# Finding the share of Mg replaced by Li that gives MgAg (CsCl type) a chosen lattice parameter c

We look for the share of Mg replaced by Li that brings the lattice parameter c of MgAg (CsCl type) to 5.60 Å, within 0.01 Å, using PBE calculations in Quantum ESPRESSO 7.5. Runs are possible only at the following settings: 0, 33.3, 66.7 and 100 %.

The first run, at 100 %, gives 5.49 Å.

An extreme setting was tried first, and its value is too low. The search therefore moves to the remaining side, starting with 66.7 %, which yields 5.60 Å.

The result is close enough to 5.60 Å, and the search is complete after two runs.